Cd2SO (P3m1): adjusting biaxial strain in the (0001) plane to reach a prescribed volume per atom

This search seeks the biaxial strain in the (0001) plane for which Cd2SO (P3m1) has a volume per atom of 21.12 Å³, with a tolerance of 0.03 Å³. Each run is a PET-OMat-S+D3(BJ) calculation performed in UPET 0.3.1. Calculations are available only at the following settings: 0, +1.2, +2.4 and +3.6 %.

Starting at 0 %, one obtains 20.66 Å³. So far the value is too low. It is known that stretching a crystal usually gives it more volume. The search therefore moves to +1.2 %, and the result is 20.90 Å³. A linear estimate from the two latest runs gives approximately +2.3 %. The nearest available setting is +2.4 %, where the result is 21.11 Å³. The target of 21.12 Å³ is thereby met within the tolerance, and the search stops here.